# Finding a crystal with a set work function among films that contain lanthanum

Target: a work function of 2.129 eV, within 0.050 eV. Candidates: 8 films that contain lanthanum. Each is calculated in turn with PBEsol in SIESTA.

Input data: the mean nearest-neighbour distance of each candidate, from earlier calculations.

| candidate | crystal structure | film | mean nearest-neighbour distance (Å) |
|---|---|---|---|
| LaTe(001) | – | 10 Å, La at the surface | 3.14 |
| SrLa(11-20) | – | 8 Å, Sr at the surface | 3.67 |
| Ca3La2(110) | – | 10 Å, La at the surface | 3.73 |
| Ca2La3(0001) | – | 15 Å, Ca at the surface | 3.66 |
| LaAlGe(110) | I4_1md | 6.2 Å | 2.68 |
| La3Ga4Ag2(10-11) | – | 9 Å, Ag at the surface | 2.73 |
| La2CdRh2(100) | P4/mbm | 7.6 Å | 2.70 |
| SrLa3Si4(001) | – | 12 Å, Sr at the surface | 2.76 |

For films that contain lanthanum, earlier results link the mean nearest-neighbour distance to the work function. A larger mean nearest-neighbour distance mostly means a smaller work function. Candidates are chosen accordingly.

The search starts with LaTe(001). The calculated work function is 2.613 eV.

Too high. The next pick is SrLa(11-20), whose mean nearest-neighbour distance is larger, at 3.67 Å. It gives 1.426 eV.

The last result is too low. A crystal with a smaller mean nearest-neighbour distance is next. This is Ca2La3(0001), with a mean nearest-neighbour distance of 3.66 Å. It gives 1.762 eV.

Outcome: no crystal found. Range expected for the mean nearest-neighbour distance: 3.14 Å to 3.66 Å. This range follows from the results so far and the search rule. No untried candidate lies within it. Closest result: 1.762 eV, obtained for Ca2La3(0001). Runs made in total: three runs.